### Which of the crystals of three elements has the minimum direct gap we want

The question was which of 14 crystals of three elements comes to a minimum direct gap of 1.7 eV, within 0.2 eV. I calculated the minimum direct gap one candidate at a time with HSE12 in VASP. Before these calculations, the structures were relaxed with r2SCAN. For every candidate the mean atomic mass was already available, as the table below shows.

| candidate | mean atomic mass (u) |
|---|---|
| Si4GeC5 (P3m1) | 25 |
| Si4SnC5 (P3m1) | 29 |
| ZrHf3S8 (P2/m) | 74 |
| NaLi2As (Heusler) | 28 |
| MgBi2O6 (P-42_1m) | 60 |
| TiRuTe (half-Heusler) | 92 |
| MgBi2O6 (P4_2/mnm) | 60 |
| Si7GeC8 (F-43m) | 23 |
| ZrHf3O8 (P2/m) | 63 |
| Ga2In5Sb7 (R3m) | 112 |
| Ta2MoO8 (Cmm2) | 53 |
| MgBeC4 (Cmmm) | 14 |
| ZrHf3Se8 (P2/m) | 105 |
| BaBe2As2 (I4/mmm) | 61 |

Earlier results for crystals of three elements show that those with a higher mean atomic mass mostly have a smaller minimum direct gap, and I used this to guide the choice.

The first candidate was NaLi2As, with a minimum direct gap of 2.7 eV.

To bring the value down, the next candidate needed a higher mean atomic mass, so I took Ta2MoO8 (53 u), which gave 3.2 eV.

The rule of thumb failed for Ta2MoO8, whose result lay further from the target, so the mean atomic mass alone does not settle it. The search continued from that point. Since the result was above the target, I moved to ZrHf3S8, with a higher mean atomic mass of 74 u, and got 1.6 eV.

This is therefore the crystal the search was meant to find, reached after three runs.